The question here is at which share of Ti replaced by Zr the longitudinal speed of sound of TiNiGe (half-Heusler) reaches 6.073 km/s, to within 0.020 km/s. We answer it with PBEsol calculations in the unnamed plane-wave code. The set of possible runs is fixed: 0, 25, 50, 75 and 100 %.

The first run, at 0 %, gives 6.443 km/s. The first setting tried sits at the edge of the range, and the result was too high. Only settings on one side are left to try. 50 % comes next and yields 6.170 km/s. A linear estimate from the last two runs gives about 68 %. The nearest setting we can use is 75 %, and it yields 6.063 km/s. The result lies within the tolerance, which ends the search after three runs.